Which of 11 sheets that contain tin reaches an ionisation energy of 5.937 eV, within 0.080 eV? To answer this, the ionisation energy is calculated with HSE06@PBE in GPAW, one candidate after another. Structural relaxation had been performed earlier with rev-vdW-DF2, and the resulting crystal structures were used as they were. For each of the candidates, the band gap is known from previous calculations, as summarised in the table that follows.

```
candidate,form,band gap (eV)
CdSnP2S6,3 layers,2.3
PtSnSe2S2,single layer,1.4
SnSO4,2 layers,5.0
GeSnPCl,2 layers,1.4
BaSn2PbF8,single layer,5.4
SnPb2O3,2 layers,2.0
Sn2BiSb3Te8,single layer,0.9
SnSb2Te4,"turned 180°, Te over Te",0.8
SnPbBr4,2 layers,3.0
GeSn3O4,single layer,3.8
GeSnBi4Te8,single layer,1.0
```

For sheets that contain tin, earlier results indicate that a larger band gap mostly comes with a higher ionisation energy. This relation is used to direct the search. The first crystal calculated is GeSn3O4, which gives 6.110 eV. The result is too high, so a candidate with a smaller band gap is needed, and SnPbBr4, at 3.0 eV, gives 6.984 eV. The outcome for SnPbBr4 goes against the rule of thumb, since it lies further from the target, and so the band gap cannot be all that matters. The search carries on. Because the value exceeds the target, PtSnSe2S2 is tried next, since its band gap of 1.4 eV is smaller. It returns 5.958 eV. This crystal thus meets the target of 5.937 eV, which concludes the search.